To find which of 10 crystals that contain silicon comes within 0.2 eV of a band gap of 5.5 eV, I ran LDA in ABINIT 10.8.3 for one candidate at a time. The crystal structures had been relaxed with PBE before these calculations. Each candidate's mean atomic mass is known beforehand and listed here.

```
candidate           mean atomic mass (u)
ZrHfTiSiO8 (I-4m2)                  39.5
NbWMoSi6 (I4mm)                     60.1
SiSnC2 (P6_3mc)                     42.7
Si6GeSn5 (P3m1)                     69.6
NaGaSi2O6 (C2/c)                    24.5
HfTaSi2Ge2 (C2)                     93.5
Hf2TiSiO8 (I-4m2)                   46.7
ZrSiC2 (P3m1)                       35.8
SnSiO4 (F-43m)                      35.1
SiO2 (P3_221)                       20.0
```

Among crystals that contain silicon, a higher mean atomic mass has mostly gone with a smaller band gap in earlier results. That guided the choice here.

The first candidate is NbWMoSi6, with a band gap of 0.0 eV. Since the value is too low, the next choice is SiO2, whose mean atomic mass is lower at 20.0 u. The result is 5.5 eV. This crystal is the one being sought, so the search ends after two runs.